Here the share of Ti replaced by Zr is varied until the density of BaTiO3 (cubic perovskite) lies within 0.003 g/cm³ of 6.205 g/cm³. Every run uses r2SCAN+D3(BJ)-ATM and the unnamed program. It should be borne in mind that the computations are limited to 0, 25, 50, 75 and 100 %.

Starting at 75 %, the result is 6.199 g/cm³.

The value is below the target. One run alone does not show the direction to move in, so we try 50 % next and obtain 6.180 g/cm³.

The last step went the wrong way, so the next run is on the other side, at 100 %. It gives 6.213 g/cm³.

No available setting meets the tolerance. The target, 6.205 g/cm³, falls between the results at the neighbouring settings 75 % and 100 %, and the nearer of them is 75 %, giving 6.199 g/cm³. Interpolating linearly between the two, we would reach the target at roughly 86 %.